Search for the strain along [001] under uniaxial stress that gives TiSiGe (F222) a target density

At which strain along [001] under uniaxial stress does TiSiGe (F222) have a density of 5.38 g/cm³? A deviation of up to 0.01 g/cm³ is accepted. The search uses PET-OMat-S calculations run in UPET 0.3.1. Runs are possible only at the following settings: -3, -1.5, 0, +1.5 and +3 %.

Run 1: 0 %. Result: 5.42 g/cm³.
The last result was too high. It follows from physics that stretching a crystal usually lowers its density. The search accordingly proceeds to +3 %. The run gives 5.34 g/cm³.
Drawing a straight line through the last two runs puts the target at about +1.5 %. The run is made at +1.5 %, as close as possible. It gives 5.38 g/cm³.
The tolerance is met. The search concludes with three runs in total.

The table below lists all runs described above, in the order in which they were made.

| strain (%) | density (g/cm³) |
|---|---|
| 0 | 5.42 |
| 3 | 5.34 |
| 1.5 | 5.38 |